Here 11 crystals that contain zirconium are screened for an electron–phonon coupling constant of 0.35, within 0.02. The electron–phonon coupling constant of each candidate is computed separately with PBEsol in the unnamed code. Earlier calculations provide the Drude plasma energy of the candidates. The following table summarises them.

| candidate | Drude plasma energy (eV) |
|---|---|
| ZrS (P4/nmm) | 6.3 |
| ZrNi2Si2 (I4/mmm) | 5.2 |
| Zr2TiC3 (P-3m1) | 3.3 |
| ZrHfAlN3 (I4mm) | 5.5 |
| ZrTiGe2 (R-3m) | 2.3 |
| ZrTaSi (Ima2) | 4.0 |
| ZrTiSi2Ge2 (F222) | 5.1 |
| ZrHfC (R3m) | 4.0 |
| ZrHfTiN3 (Imm2) | 7.5 |
| ZrTe (NiAs type) | 2.7 |
| ZrOs (CsCl type) | 5.2 |

For crystals that contain zirconium, earlier results link Drude plasma energy and electron–phonon coupling constant. Those with a higher Drude plasma energy mostly have a larger electron–phonon coupling constant. This relation guides the choice. The first candidate, Zr2TiC3, gives 0.19. A result that is too low calls for a higher Drude plasma energy. The candidate ZrTaSi has 4.0 eV. It yields 0.36. The result meets the target of 0.35 within the tolerance. This crystal is the one sought, and the search ends after two runs.